Problem: at which strain along [0001] under uniaxial stress does the minimum direct gap of InAlN2 (R3m) reach 0.49 eV, within 0.01 eV? Calculations with PBEsol in ABINIT 10.8.3 answer this. The structures used here are those relaxed with PBE. Admissible settings: -1.6, -0.8, 0, +0.8 and +1.6 %. No intermediate values can be computed.

At 0 %, the first run yields 0.44 eV. The value lies below the target. With only one run, the direction is unknown, so +1.6 % is tried next. It yields 0.32 eV. Fitting a straight line to the last two runs gives roughly -0.67 %. The closest setting is -0.8 %, where the value is 0.49 eV. The deviation from the target 0.49 eV is within the tolerance. The search ends here.

The following table gives all runs in chronological order.

```
strain (%)  minimum direct gap (eV)
0                              0.44
1.6                            0.32
-0.8                           0.49
```